Question: at which pressure does the density of Mg2Sn (antifluorite) reach 3.612 g/cm³, within 0.010 g/cm³? Answered with PBE calculations in GPAW 26.7.0. Runs are limited to 0, 1, 2 and 3 GPa.

The first run, at 0 GPa, gives 3.531 g/cm³. So far the result is too low. Because pressure raises the density, the search moves to 1 GPa. The result there is 3.613 g/cm³.

This is within the tolerance, so the search ends. Between the runs, an interpolation puts exactly 3.612 g/cm³ at about 0.99 GPa.